Target minimum direct gap within crystals of three elements

Using r2SCAN in the unnamed code, candidates from 16 crystals of three elements are calculated one after another until one has a minimum direct gap of 1.9 eV, within 0.1 eV.

Known formation energy of the candidates, from earlier calculations, is listed below.

| candidate | structure | formation energy (eV/atom) |
|---|---|---|
| SnPbO3 | P4mm | -1.57 |
| YGa2N3 | P-3m1 | -0.63 |
| HfSnO4 | I4_1md | -2.79 |
| HfZnN2 | P3m1 | -1.17 |
| MgWN2 | P6_3/mmc | -1.08 |
| GaAlSb2 | Pmn2_1 | -0.24 |
| NaAu7O4 | C2/m | -0.20 |
| In2AsP | R3m | -0.38 |
| MgWO4 | I4_1/amd | -2.52 |
| NaNbO3 | cubic perovskite | -2.71 |
| Al6GaP7 | Cm | -0.72 |
| CaCu2Se2 | P-3m1 | -0.97 |
| AlGa2As3 | P3m1 | -0.52 |
| AuSbTe | C2/c | -0.13 |
| LaLuS3 | Pnma | -2.47 |
| SrMg2O3 | Immm | -2.90 |

Earlier results for crystals of three elements show that those with a higher formation energy mostly have a smaller minimum direct gap. This guides the choice here.

The first candidate is HfSnO4. Its minimum direct gap comes out at 3.0 eV. Too high. Next comes LaLuS3, with a higher formation energy of -2.47 eV/atom, giving 2.6 eV. Too high, so next is SnPbO3, with its higher formation energy (-1.57 eV/atom). It comes out at 3.0 eV. SnPbO3 goes the wrong way despite its formation energy. Other factors count too, and the search continues. To lower the result, the next crystal has a higher formation energy: Al6GaP7, at -0.72 eV/atom. Its calculation gives 2.2 eV. The last two results, on a straight line, call for a formation energy near -0.40 eV/atom. In2AsP comes closest with -0.38 eV/atom and gives 0.5 eV. A straight line through the last two results puts the target at a formation energy of about -0.66 eV/atom. Of those left, YGa2N3 comes nearest (-0.63 eV/atom) and gives 1.8 eV. This is the crystal the search was for, and no further candidate is checked.